At which pressure does CoNi2Si6 (Immm) reach a lattice parameter b of 5.338 Å, within 0.005 Å? Runs with PBEsol in VASP 6.6.1 answer this. Runs are possible only at 0, 2.5, 5 and 10 GPa.

Starting at 0 GPa: 5.349 Å.

Current result: too high. Because pressure usually shortens the lattice parameters, 2.5 GPa is the setting to try next. The run gives 5.326 Å.

No setting meets the target. 0 GPa and 2.5 GPa are neighbours, and 5.338 Å lies between their results, but neither result is within tolerance. The closest is 0 GPa at 5.349 Å. A straight line between the two results reaches 5.338 Å at about 1.2 GPa.